Which biaxial strain in the (001) plane brings the mean nearest-neighbour distance of GaIn3P4 (Pmm2) to 2.464 Å, within 0.002 Å, can be answered with PBEsol calculations in VASP, and that is what was done here. We can run the calculation at -1.5, 0, +1.5 and +3 % and at no other setting.

The search begins at +3 %, which gives 2.476 Å.

Because stretching a crystal usually moves its atoms apart, a result that is too high points toward +1.5 %. Running that setting gives 2.464 Å.

That is within the tolerance of the target, so the search stops here.